Finding the biaxial strain in the (001) plane that gives GaAlP2 (P-4m2) a chosen Poisson's ratio

For GaAlP2 (P-4m2), we look for the biaxial strain in the (001) plane at which the Poisson's ratio equals 0.2525 within 0.0020. Each run uses PBEsol in Quantum ESPRESSO 7.5. The calculations cover only the settings -2, -1, 0, +1 and +2 %.

We begin at −1 % and obtain 0.2692. This value is too high, and one run does not tell us which way to go, so we add a second run at −2 %. It gives 0.2785. A straight line through the two latest runs meets the target near +0.8 %. The closest setting on offer is +1 %. It returns 0.2534. The result is close enough to the target of 0.2525, so no further run is needed.